**Finding the biaxial strain in the (001) plane at which SnSiO4 (I4_1md) reaches the wanted volume per atom**

The question was what biaxial strain in the (001) plane brings the volume per atom of SnSiO4 (I4_1md) to 10.67 Å³, give or take 0.04 Å³. I searched for the answer with MACE-MPA-0 in MACE 0.3.16. The settings available to me are -2.4, -1.2, 0, +1.2 and +2.4 %, and nothing in between.

Starting at +1.2 %, I got a value of 10.50 Å³. The last result was too low, and since stretching a crystal usually gives it more volume, +2.4 % was the sensible next setting. That run gave 10.69 Å³. That falls within the tolerance, so I did not need further runs. It took two runs in all.